**Locating a target effective hole mass among crystals that contain bismuth**

Which of the 13 crystals that contain bismuth reaches an effective hole mass of 0.76 mₑ, within 0.06 mₑ? To answer this, PBE calculations in CP2K are run for one candidate at a time.

Earlier calculations give the minimum direct gap of each candidate, as listed below.

```json
[
  {"candidate": "AlBiO3 (I4/mcm)", "minimum direct gap (eV)": 1.50},
  {"candidate": "BiSbO4 (Cmmm)", "minimum direct gap (eV)": 1.41},
  {"candidate": "LuAlBi2O6 (R3)", "minimum direct gap (eV)": 2.86},
  {"candidate": "Al5Bi2Sb3 (R3m)", "minimum direct gap (eV)": 0.45},
  {"candidate": "Sr4NbBiO8 (C2/m)", "minimum direct gap (eV)": 1.23},
  {"candidate": "KYTaBiO6 (P4mm)", "minimum direct gap (eV)": 2.28},
  {"candidate": "YBiTeO2 (I4mm)", "minimum direct gap (eV)": 1.41},
  {"candidate": "CsBi (P2_1/c)", "minimum direct gap (eV)": 0.31},
  {"candidate": "BiNO4 (I4_1/amd)", "minimum direct gap (eV)": 2.41},
  {"candidate": "LaAl2BiO6 (P-3m1)", "minimum direct gap (eV)": 2.43},
  {"candidate": "VBi2SbO8 (I-4)", "minimum direct gap (eV)": 2.34},
  {"candidate": "LaSc2BiO6 (P3m1)", "minimum direct gap (eV)": 1.97},
  {"candidate": "Cu2BiSbS4 (P2_1/m)", "minimum direct gap (eV)": 0.74}
]
```

Guiding the choice is a trend seen in earlier results for crystals that contain bismuth, where a larger minimum direct gap mostly goes with a larger effective hole mass.

1. The search opens with KYTaBiO6, which gives 1.58 mₑ.
2. With the result too high, Sr4NbBiO8 is chosen for its smaller minimum direct gap of 1.23 eV. It yields 0.31 mₑ.
3. The last two results, joined by a straight line, point to a minimum direct gap near 1.60 eV. Next is AlBiO3, whose minimum direct gap of 1.50 eV is closest, and it gives 1.39 mₑ.
4. This is too high, so a crystal with a smaller minimum direct gap is next: BiSbO4, with 1.41 eV. It gives 0.73 mₑ.

With this result, the crystal sought has been found.